**Target volume per atom for AlGa4InN6 (Cm): search over strain along [100] under uniaxial stress**

Calculations with MACE-MPA-0 in MACE 0.3.16 are used to determine the strain along [100] under uniaxial stress at which the volume per atom of AlGa4InN6 (Cm) equals 12.258 Å³, within 0.009 Å³. Calculations are available only at the following settings: -1, 0, +1 and +2 %.

The first run, at 0 %, gives 12.138 Å³. It is known that stretching a crystal usually gives it more volume. As the value was too low, the search moved to +1 %, and the result was 12.200 Å³. A straight line through the last two runs reaches the target at about +1.9 %. The nearest available setting is +2 %, which gives 12.262 Å³. This meets the target: at +2 %, the value is 12.262 Å³, found after three runs.